For Mg2AsCl (P3m1), we look for the biaxial strain in the (0001) plane that gives a volume per atom of 22.14 Å³, to within 0.08 Å³. Each run is a MACE-MPA-0+D3(BJ) calculation in MACE 0.3.16. We can carry out runs at -2.4, -1.2, 0, +1.2 and +2.4 % and at no other settings.

The search opens with a run at 0 %, which gives 22.74 Å³. So far the value is too high. Physics gives a clear hint here: stretching a crystal usually gives it more volume. Following that hint, we move to −1.2 % and obtain 22.36 Å³.

A straight line through the last two runs reaches the target at about −1.9 %. The nearest setting available is −2.4 %, which gives 21.97 Å³. No available setting meets the tolerance. The neighbours −2.4 % and −1.2 % bracket 22.14 Å³, yet both miss it by too much. The best we can offer is −2.4 %, which gives 21.97 Å³. Interpolating linearly between them puts the target at roughly −1.9 %.

Here are all the runs from this section, arranged in the order in which they were performed.

| strain (%) | volume per atom (Å³) |
|---|---|
| 0 | 22.74 |
| −1.2 | 22.36 |
| −2.4 | 21.97 |